We searched for the strain along [0001] under uniaxial stress at which the volume per atom of Sc2AlN3 (P-3m1) equals 10.385 Å³ to within 0.010 Å³. All runs used PBEsol as implemented in SIESTA. The accessible settings are restricted to -1.6, -0.8, 0, +0.8 and +1.6 %.

A first calculation at 0 % yielded 10.267 Å³. So far the result is too low. It is known that stretching a crystal usually gives it more volume. The search therefore moves to +0.8 %. There the value is 10.324 Å³. A straight line through the last two runs reaches the target at about +1.66 %. The nearest available setting is +1.6 %, which gave 10.379 Å³. This meets the tolerance. In total, the search required three runs.